Choosing the pressure that gives MoAsBr (R3m) a wanted band gap

We look for the pressure at which MoAsBr (R3m) has a band gap of 0.378 eV. A deviation of up to 0.004 eV is accepted. The calculations use PBE+D3(BJ) in VASP. The available settings are limited to 0, 0.5, 1 and 2 GPa.

The first run is at 2 GPa. It gives 0.336 eV. The first run was made at a setting at one end of the range, and its value was too low, so only settings on one side remain. The next run therefore uses 1 GPa, which gives 0.376 eV. The result lies within the tolerance. The search took two runs in total.